Here is our question. Which of 13 crystals that contain cobalt has a formation energy of −2.510 eV/atom, within 0.050 eV/atom? We calculate the formation energy for one candidate at a time, using PBE in VASP. The next table shows one known value per candidate. It is the mean nearest-neighbour distance, taken from earlier calculations.

\begin{tabular}{lrr}
\hline
candidate & structure & mean nearest-neighbour distance (Å) \\
\hline
MgCdCo4O6 & P3m1 & 1.99 \\
Al4Co3Rh & Im-3m & 2.51 \\
TiCo4Mo & F-43m & 2.47 \\
CoNi2Cu3 & Pmmm & 2.49 \\
Li3CoF6 & R-3 & 1.91 \\
VCo3NiMo & C2 & 2.52 \\
CoRhRu & Imm2 & 2.58 \\
CoPdSi2 & Pmc2\_1 & 2.32 \\
CoPd3Si2Ge2 & Pm & 2.40 \\
In2Co2AgAu & P-6m2 & 2.62 \\
MnFe2Co & P4/mmm & 2.45 \\
CoAu3 & Cu3Au type & 2.87 \\
Al3Co2Cu & C2/m & 2.49 \\
\hline
\end{tabular}

We can use earlier results for crystals that contain cobalt. In these, a larger mean nearest-neighbour distance usually comes with a higher formation energy. So the mean nearest-neighbour distance helps us choose.

First we calculate MgCdCo4O6. The result is −1.019 eV/atom.

The result is above what we want. We turn to Li3CoF6, which has a smaller mean nearest-neighbour distance of 1.91 Å. Its calculation gives −2.501 eV/atom.

So this crystal matches the target of −2.510 eV/atom. We can stop the search now.